The question is which biaxial strain in the (010) plane brings the minimum direct gap of AlInO3 (Cm) to 2.02 eV, within 0.01 eV. Calculations with PBEsol in Quantum ESPRESSO answer it. The available settings are limited to -0.8, 0, +0.8 and +1.6 %.

Run 1 at 0 % yields 2.11 eV. Above target, direction not yet known. A second run at +1.6 % yields 1.94 eV.

By a linear estimate the target lies at about +0.85 %. The next run is at the nearest available setting, +0.8 %: 2.03 eV. This is within tolerance. The search ends.

All runs described above are listed below in the order performed.

```
strain (%),minimum direct gap (eV)
0,2.11
1.6,1.94
0.8,2.03
```